Finding a crystal with a given Young's modulus among crystals that contain antimony

Among 13 crystals that contain antimony, we look for a Young's modulus of 190 GPa with a tolerance of 4 GPa. The Young's modulus of each candidate is calculated with PBEsol in the unnamed code, one at a time. From earlier calculations, the formation energy of every candidate is already known:

```
candidate	formation energy (eV/atom)
In3Sb2P (P3m1)	-0.0708
Zn2Ni2SbAs (P4mm)	-0.1341
Sc3Sb2S (P-3m1)	-1.2900
ZrZn4Sb2As2 (P4/mmm)	-0.1075
Li2YSbTe2Se2 (P2/m)	-0.9804
In5SbAs3P (R3m)	-0.1462
Ga4Sb3As (P-43m)	-0.1502
CrSbO3 (R3c)	-1.5579
In2BSb3 (Imm2)	0.2057
In6Sb5P (Pmm2)	-0.0761
V4Fe4Bi3Sb (P-43m)	0.0559
MgSn2Sb2 (R-3m)	-0.1277
SbPO4 (Cmmm)	-1.3798
```

Earlier results for crystals that contain antimony show that those with a higher formation energy mostly have a lower Young's modulus. This rule guides the choice of the next candidate.

Candidate 1 is In6Sb5P, with a calculated Young's modulus of 56 GPa. The value is short of the target, so a crystal with a lower formation energy comes next. For SbPO4, with -1.3798 eV/atom, the result is 189 GPa. The result lies within the tolerance around the target, which makes this crystal the answer to the search.